**Searching crystals that contain antimony for a wanted bulk modulus**

We search 12 crystals that contain antimony for one whose bulk modulus equals 43.2 GPa within 4.0 GPa. Each candidate in turn gets a calculation with r2SCAN in the unnamed plane-wave code.

The table below lists the volume per atom of every candidate, taken from earlier calculations.

| candidate | structure | volume per atom (Å³) |
|---|---|---|
| LiMgSb | P4/nmm | 21.534 |
| MnNi2Sb | Heusler | 13.697 |
| GaIn2Sb3 | P3m1 | 33.115 |
| Al3In3SbAs4P | Cm | 26.078 |
| V2MnCoSb2 | R3m | 16.071 |
| Ba2AgSbO6 | I4/m | 14.598 |
| AlGa5SbAs5 | P3m1 | 23.755 |
| AlGaBSb3 | Imm2 | 25.263 |
| BaNbSbO6 | P312 | 15.807 |
| AlGa3In2Sb6 | P3m1 | 31.080 |
| AlGaInSb3 | Cm | 31.028 |
| In4SbAs2P | P3m1 | 29.406 |

Earlier results for crystals that contain antimony show that those with a larger volume per atom mostly have a lower bulk modulus, and this guides the choice of the next candidate.

For V2MnCoSb2, the first candidate, the calculated bulk modulus is 167.9 GPa. Too high, so we pick a crystal with a larger volume per atom, namely GaIn2Sb3 at 33.115 Å³. It yields 45.9 GPa. The crystal thus fulfils the condition, and the search ends after two runs.